Among 13 films that contain phosphorus, we searched for one with an ionisation energy of 5.249 eV to within 0.050 eV. Each candidate was calculated in turn with PBEsol as implemented in VASP. The following table reports, for each candidate, the mean nearest-neighbour distance obtained in earlier calculations.

| candidate | crystal structure | film | mean nearest-neighbour distance (Å) |
|---|---|---|---|
| NaZnP(100) | P4/nmm | 10.0 Å | 2.584 |
| CaZn2P2(11-20) | P-3m1 | 6.0 Å | 2.464 |
| Ga3In2As3P2(010) | Imm2 | 8.1 Å | 2.439 |
| ZnSnP2(110) | I-42d | 4.0 Å | 2.355 |
| Ga2AsP(010) | Cm | 5.9 Å | 2.357 |
| Al5As2P3(110) | – | 10 Å, As at the surface | 2.361 |
| AlGa2InP4(010) | Cm | 9.8 Å | 2.357 |
| AlInAsP(010) | Pm | 18.4 Å | 2.437 |
| In3SbPN(11-20) | P3m1 | 4.0 Å | 2.330 |
| GaIn4As2P3(11-20) | R3m | 8.3 Å | 2.501 |
| Al2In3As3P2(11-20) | R3m | 6.2 Å | 2.456 |
| AlGa2In2P5(11-20) | R3m | 7.9 Å | 2.372 |
| CdSnP2(110) | I-42d | 4.2 Å | 2.454 |

In earlier results for films that contain phosphorus, crystals whose mean nearest-neighbour distance is larger mostly have a lower ionisation energy. We rely on this trend when selecting candidates.

1. The first candidate was Ga2AsP(010), with an ionisation energy of 5.486 eV.
2. With the result above the target, we turned to AlGa2In2P5(11-20), whose mean nearest-neighbour distance of 2.372 Å is larger. It yielded 5.393 eV.
3. The last result exceeded the target. We therefore moved to a larger mean nearest-neighbour distance and calculated AlInAsP(010) (2.437 Å), obtaining 5.215 eV.

It is therefore the crystal that was looked for. The search required three runs.